**Tuning the density of BaMn2SnO6 (P4/mmm) by pressure**

We searched for the pressure that brought the density of BaMn2SnO6 (P4/mmm) to 7.01 g/cm³, to within 0.01 g/cm³, using PBEsol calculations in VASP. Only a fixed set of settings was available for the simulations: 0, 1.5, 3 and 6 GPa.

A first calculation at 3 GPa yielded 6.90 g/cm³. With the current value too low, the search drew on a basic fact: pressure raises the density. Following it, the next run was made at 6 GPa and gave 7.01 g/cm³. That settled it. The result lay within the tolerance, and two runs had been enough.